Aim: find the biaxial strain in the (111) plane at which the density of LiCl (rock salt) reaches 1.96 g/cm³, within 0.01 g/cm³. Calculations with PBE in CP2K answer this. Only the settings 0, +1, +2 and +3 % can be computed.

Run 1 is at 0 %. It gives 2.05 g/cm³. The value so far is too high. Since stretching a crystal usually lowers its density, the next setting is +2 %. It gives 1.99 g/cm³. A linear estimate from the last two runs gives about +3.0 %. The run is made at +3 %, the nearest setting. Result: 1.96 g/cm³. The target 1.96 g/cm³ is met within the tolerance. The search ends here.